## The work function across films that contain indium: looking for a given value

Among 11 films that contain indium, one with a work function of 4.5 eV is wanted. Results within 0.1 eV count as a match. The work function comes from PBE calculations in VASP, done for one candidate after another.

Earlier calculations give the mean nearest-neighbour distance for every candidate. We collect them in the following table.

\begin{tabular}{lrrr}
\hline
candidate & crystal structure & film & mean nearest-neighbour distance (Å) \\
\hline
Mg5In(10-10) & P-62m & 4.8 Å & 3.1175 \\
La2InNi2(101) & P4/mbm & 3.5 Å & 2.6325 \\
Al4In(110) & I4/mmm & 6.3 Å & 2.9043 \\
ZnIn2(101) & I4/mcm & 8.7 Å & 2.8782 \\
GaInN2(10-10) & R-3m & 3.7 Å & 2.0434 \\
Al3In(110) & Pmmm & 9.6 Å & 2.8633 \\
YSc2In2N5(100) & C2/m & 14.2 Å & 2.2266 \\
InNi2(001) & – & 7 Å, Ni at the surface & 2.4447 \\
Ti2In3(001) & – & 12 Å, Ti at the surface & 3.0029 \\
InN(110) & rock salt & 8.3 Å & 2.2843 \\
NaIn2(10-11) & P6/mmm & 13.8 Å & 3.1230 \\
\hline
\end{tabular}

Among films that contain indium, a larger mean nearest-neighbour distance mostly goes with a smaller work function. This is known from earlier results. It helps us choose the next candidate. For the first run, I chose Ti2In3(001). Its calculated work function is 3.8 eV. This is too low. The next choice is La2InNi2(101), which has a smaller mean nearest-neighbour distance of 2.6325 Å. Its result is 2.5 eV. The rule of thumb did not work for La2InNi2(101). Its result moved away from the target. Clearly, the mean nearest-neighbour distance is not the only factor. The search goes on. Since the value is too low, the search moves to a smaller mean nearest-neighbour distance. The next candidate is YSc2In2N5(100), with 2.2266 Å. It gives 5.0 eV. Following a linear estimate, the target should lie at a mean nearest-neighbour distance of about 2.3078 Å. No remaining crystal is closer to this than InN(110), at 2.2843 Å. Its result is 4.5 eV. This crystal meets the target. No further candidates need to be checked.